# Searching crystals that contain indium for a target formation energy

The formation energy should be -2.3757 eV/atom, within 0.0400 eV/atom. Candidates: 10 crystals that contain indium, calculated in turn with PBE in VASP 6.6.1.

Earlier calculations give the volume per atom of each candidate:

```
candidate    structure  volume per atom (Å³)
Al8In2As5P5         Cm                 23.16
Y2ScInN4          Cmme                 13.58
Hf2InAgO6        I-42m                 12.93
Er4InNi          F-43m                 25.18
In2B2SbAsN2        R3m                 16.56
In8As7P             Pm                 29.23
GaIn2Sb3          C222                 34.27
AlInBiAs          Pmm2                 31.12
InAuPtSn          P3m1                 22.00
Ga3InP4            R3m                 22.21
```

Earlier results for crystals that contain indium show that those with a larger volume per atom mostly have a higher formation energy. This guides the choice of the next candidate.

1. First candidate: AlInBiAs, formation energy -0.1021 eV/atom.
2. Too high. Hf2InAgO6, whose volume per atom is 12.93 Å³, is smaller in volume per atom and gives -2.3588 eV/atom.

This crystal is the one that was looked for, and the search ends.